Among 11 crystals of space group R3m, one is sought whose effective hole mass equals 0.150 mₑ to within 0.006 mₑ. Calculations with PBEsol+D3(BJ) in SIESTA are made for a single candidate at a time.

Earlier calculations give the following values of minimum direct gap for the candidates.

| candidate | minimum direct gap (eV) |
|---|---|
| Ga5As2P3 | 1.24 |
| InBSbP | 0.86 |
| Al5As2P3 | 2.22 |
| In2SeS | 0.47 |
| GaInSe2 | 0.31 |
| Al5SbAs4 | 0.90 |
| Mg3BeHg3Te7 | 0.56 |
| GaBSbP | 1.36 |
| GaInS2 | 0.99 |
| AlBSbP | 1.66 |
| Al2SeS | 2.39 |

Earlier results for crystals of space group R3m show that those with a larger minimum direct gap mostly have a larger effective hole mass, and this guides the choice of candidates.

A first calculation, for Mg3BeHg3Te7, returns 0.190 mₑ.

The result lies above the target. The next choice, GaInSe2, has a smaller minimum direct gap of 0.31 eV and gives 0.101 mₑ.

Drawing a straight line through the two latest results gives a minimum direct gap of about 0.45 eV. In2SeS, with 0.47 eV, is the nearest of those remaining and gives 0.146 mₑ.

That matches the target of 0.150 mₑ to within tolerance, so this crystal is the one sought, found after three runs.